We searched for the biaxial strain in the (001) plane that brought the density of PdPtSiGe (P2_1/m) to 10.34 g/cm³, within 0.01 g/cm³, using PBE calculations performed with VASP. The grid of settings comprised -1, -0.5, 0, +0.5 and +1 % only.

At 0 %, the initial calculation yielded 10.43 g/cm³.

Because stretching a crystal usually lowers its density, and the result up to that point was too high, +1 % was chosen next. It gave 10.34 g/cm³.

This met the target: at +1 %, the value was 10.34 g/cm³, after two runs in total.